Target: a density of 12.6 g/cm³, within 0.4 g/cm³, among 16 crystals that contain chromium. Method: r2SCAN in the unnamed plane-wave code, one candidate per run. Known values of the mean atomic mass for the candidates are as follows.

```
candidate	structure	mean atomic mass (u)
CrP	NiAs type	41.5
Cr2Pd3Pt3	Fmmm	126.1
CrWN2	P-3m1	66.0
Cr3MoO12	P4mm	27.7
CrAgS2	R3m	56.0
SrCrO3	cubic perovskite	37.5
CrBiO3	R3c	61.8
CrPd3Pt	Cm	113.3
Na3CrCl6	P-31c	33.4
CrReO4	P-43m	50.4
CrCuS2	P-3m1	44.9
Cr5W2	C2/m	89.7
Li3CrS4	P-43m	25.1
Li2CrO4	Cmcm	18.6
ScCrO3	R3c	29.0
CrW3O12	Pmm2	49.7
```

A guide for the search comes from earlier results for crystals that contain chromium. Within this group, a higher mean atomic mass mostly goes with a higher density.

We start with CrBiO3. Its density comes out as 8.6 g/cm³. The value is too low. We move to a higher mean atomic mass and take Cr5W2 (89.7 u), which gives 11.6 g/cm³. Because the last result falls short of the target, CrPd3Pt is taken next for its higher mean atomic mass of 113.3 u. Its result is 12.7 g/cm³. This crystal is the one that was looked for, so the search ends here.